# Which of the crystals of space group I-4m2 has the wanted density

Among 9 crystals of space group I-4m2, we look for one whose density is 4.153 g/cm³, to within 0.100 g/cm³. Each candidate is calculated separately with r2SCAN, using VASP 6.6.1. We already know the mean atomic mass of each crystal, and the table gives these values.

| candidate | mean atomic mass (u) |
|---|---|
| Ga2SbP3 | 59 |
| KAlF4 | 24 |
| RbZn2AsSe | 74 |
| Si2Pb | 88 |
| Si2Ge | 43 |
| InSb | 118 |
| Si2Sn | 58 |
| Cd2HgSe3 | 110 |
| TlAgS2 | 94 |

For crystals of space group I-4m2, earlier results suggest a simple trend: the mean atomic mass and the density tend to rise together, so a higher mean atomic mass mostly means a higher density. We let this trend guide the search.

The calculation for Si2Sn comes first and gives 3.933 g/cm³.

The result is below the target. We therefore choose a candidate with a higher mean atomic mass, namely RbZn2AsSe at 74 u, and obtain 4.320 g/cm³.

A linear estimate gives a mean atomic mass of about 67 u. Among the remaining candidates, Ga2SbP3 comes closest at 59 u. It gives 4.193 g/cm³.

That matches the target of 4.153 g/cm³, so this is the crystal we wanted, and the search is complete after three runs.